This search looks for a crystal with an ionisation energy of 6.30 eV, within 0.20 eV, among 11 films that contain oxygen. The ionisation energy is calculated with PBE in SIESTA 5.4.2, one candidate at a time. For each candidate, the mean nearest-neighbour distance is already known from earlier calculations. The table shows these values.

```
candidate      crystal structure                    film  mean nearest-neighbour distance (Å)
SnO2(010)                      –  12 Å, O at the surface                                2.055
LiAlO2(001)             P4_12_12                   9.4 Å                                1.790
Ti3Se2O4(001)                  –  7 Å, Se at the surface                                2.049
Na2PtO2(010)                Immm                   9.3 Å                                2.151
YScO3(11-20)                P3m1                   7.1 Å                                2.074
TaAlO4(001)                 C2/m                  12.4 Å                                1.883
V2Sn3O10(001)                  –   8 Å, V at the surface                                1.917
MgZn2O3(100)                  C2                  14.5 Å                                1.973
Tl2CO(11-20)                P3m1                   3.8 Å                                2.233
BaWO4(001)                I4_1/a                   6.5 Å                                1.957
CaSc2CO2(100)             I4/mmm                   3.9 Å                                2.103
```

The choice of candidates is guided by earlier results for films that contain oxygen. In these, the ionisation energy is mostly lower when the mean nearest-neighbour distance is larger.

The first candidate is Ti3Se2O4(001). Its ionisation energy comes out as 6.01 eV.

The value falls short of the target. A crystal with a smaller mean nearest-neighbour distance is chosen next: MgZn2O3(100), at 1.973 Å. It gives 5.57 eV.

The rule of thumb fails for MgZn2O3(100), whose result moved away from the target. This shows that the mean nearest-neighbour distance does not explain everything. The search proceeds. Since the value is too low, the next crystal needs a smaller mean nearest-neighbour distance. V2Sn3O10(001) has a mean nearest-neighbour distance of 1.917 Å. Its calculated value is 5.04 eV.

The result for V2Sn3O10(001) moved away from the target, against the rule of thumb. So the mean nearest-neighbour distance is not all that counts. The search continues. Since the value is too low, the next crystal needs a smaller mean nearest-neighbour distance. LiAlO2(001) has a mean nearest-neighbour distance of 1.790 Å. Its calculated value is 6.30 eV.

The sought crystal has been found. No further candidates are checked.